Runs with PBEsol in VASP 6.6.1 were used to locate the pressure at which the minimum direct gap of Y2O3 (Ia-3) equals 4.377 eV to within 0.020 eV. We can run the calculations at 0, 4, 8 and 12 GPa and at no other setting.

At 0 GPa, the first calculation gives 4.135 eV. The opening run was at the limit of the settings and gave too low a value. All other settings are therefore on the same side, and 8 GPa came next. It returned 4.332 eV.

That moved toward the target without reaching it, so the next run is at 12 GPa. It gives 4.420 eV. Settings 8 GPa and 12 GPa are neighbours, and their results enclose 4.377 eV. Neither is close enough. The nearest result is 4.420 eV, from 12 GPa. Drawing a straight line between the two, the target would be reached near 10.0 GPa.